For TiGe2O6 (C222), the aim is to locate the pressure at which the density equals 3.20 g/cm³ within 0.01 g/cm³. The runs below were done with rigid-ion Morse in LAMMPS. For this question the available runs cover 0, 2.5, 5 and 7.5 GPa only.

At 0 GPa, the starting point, the calculation yields 3.00 g/cm³. The value so far is too low, and since pressure raises the density, the next setting to try is 2.5 GPa, which gives 3.07 g/cm³.

A linear estimate from the last two results puts the target near 7.1 GPa, so the next run is at 7.5 GPa, the closest setting available, and gives 3.20 g/cm³. The result lies within the allowed deviation from the target, so the search ends after three runs.